Calculations with PET-OMat-S in UPET 0.3.1 are run on 10 crystals of four elements in turn. The aim is a transverse speed of sound of 4.564 km/s. The tolerance is 0.100 km/s. For each candidate, the volume per atom is already known from earlier calculations. The table shows these values.

| candidate | volume per atom (Å³) |
|---|---|
| TiNi2RuSi8 (P2/m) | 14.6 |
| ZnBeGe2N4 (I-4) | 10.5 |
| TaNb2VN4 (P-6m2) | 10.5 |
| NaCrSeS (R3m) | 19.6 |
| Zr2Nb2MoC5 (R-3m) | 11.8 |
| In3Cu2Au2Sn (Pmm2) | 20.3 |
| Cs4SnPb3I12 (Pm) | 48.2 |
| TiTa5C3N3 (Imm2) | 11.8 |
| Ti4V2CN (P-3m1) | 13.1 |
| Co2Ni8PdPt (Pm) | 11.7 |

Earlier results for crystals of four elements show that those with a larger volume per atom mostly have a lower transverse speed of sound. This guides the choice of candidates.

Candidate one is NaCrSeS. It yields 2.808 km/s.

The result lies below the target. The search moves to a smaller volume per atom. The next candidate is ZnBeGe2N4, with 10.5 Å³. It yields 4.587 km/s.

This is the crystal the search was looking for. It was found after two runs.